To find which of 13 films with (10-10) faces has an ionisation energy of 4.7 eV, within 0.1 eV, we run PBE calculations in VASP on one candidate at a time. All structures had first been relaxed with a separate method, PBEsol.

From earlier calculations we already know the band gap for each candidate:

<table>
<tr><th>candidate</th><th>crystal structure</th><th>film</th><th>band gap (eV)</th></tr>
<tr><td>BaCl2(10-10)</td><td>P-62m</td><td>13.9 Å</td><td>4.8</td></tr>
<tr><td>ZnSe(10-10)</td><td>–</td><td>10 Å, Se at the surface</td><td>1.8</td></tr>
<tr><td>ScIn3N4(10-10)</td><td>–</td><td>12 Å, Sc at the surface</td><td>0.7</td></tr>
<tr><td>SiGe3(10-10)</td><td>P6_3mc</td><td>13.7 Å, H-capped</td><td>0.6</td></tr>
<tr><td>HgTe(10-10)</td><td>wurtzite</td><td>4.0 Å</td><td>1.0</td></tr>
<tr><td>HgS(10-10)</td><td>P6_3mc</td><td>7.2 Å</td><td>0.4</td></tr>
<tr><td>Sc2AlGa3N6(10-10)</td><td>P31m</td><td>14.8 Å</td><td>2.0</td></tr>
<tr><td>CdS(10-10)</td><td>wurtzite</td><td>3.6 Å</td><td>2.0</td></tr>
<tr><td>Ge3Sn(10-10)</td><td>P-3m1</td><td>3.6 Å, H-capped</td><td>1.1</td></tr>
<tr><td>CuCl(10-10)</td><td>wurtzite</td><td>12.9 Å</td><td>1.2</td></tr>
<tr><td>CdTe(10-10)</td><td>P3_121</td><td>5.2 Å</td><td>1.2</td></tr>
<tr><td>Al6SeC3S2(10-10)</td><td>P31m</td><td>15.5 Å</td><td>1.5</td></tr>
<tr><td>AgCl(10-10)</td><td>wurtzite</td><td>7.3 Å</td><td>1.5</td></tr>
</table>

We can use a trend from earlier results: in films with (10-10) faces, a larger band gap usually comes with a higher ionisation energy.

The first candidate is CdS(10-10), with an ionisation energy of 5.7 eV. That is too high, so the next crystal should have a smaller band gap: ScIn3N4(10-10), with 0.7 eV. It gives 3.6 eV. The result is below the target, so we move to a larger band gap. The crystal ZnSe(10-10), at 1.8 eV, gives 5.6 eV. Too high. We pick a crystal with a smaller band gap, Ge3Sn(10-10) (1.1 eV), and get 4.7 eV. So this is the crystal we wanted, found after four runs.